Search for a target effective hole mass among crystals that contain oxygen

Using PBE in CP2K 2026.2, the effective hole mass of 9 crystals that contain oxygen is calculated one candidate at a time until one lies within 0.1 mₑ of 0.8 mₑ.

The table below lists the band gap of each candidate from earlier calculations.

```
candidate   structure  band gap (eV)
HfSiGeSnO8       Cmm2          1.690
Zn4CdO5            Cm          0.323
Zr2HfSiO8         I-4          4.023
MgZn3O4           R3m          0.974
ZrTiSn2O6        P4mm          1.611
ScZnInO4          R3m          1.676
CsAu3O2         P-3m1          1.829
CdCO3            R-3c          2.596
SiGeSn2O8        Pmmm          1.076
```

Earlier results for crystals that contain oxygen show that those with a larger band gap mostly have a larger effective hole mass. This trend guides the choice of candidates.

A first calculation for ZrTiSn2O6 gives 0.5 mₑ. Below the target, the search moves to a larger band gap and takes CsAu3O2 (1.829 eV). This gives 0.6 mₑ. The value is too low, so we turn to CdCO3, whose band gap is larger at 2.596 eV. Its result is 1.8 mₑ. For the target of 0.8 mₑ, the computed values and the search rule place the required band gap between 1.829 eV and 2.596 eV. No remaining candidate has band gap in this range, so the search was stopped after three runs. The nearest value obtained was 0.6 mₑ, for CsAu3O2.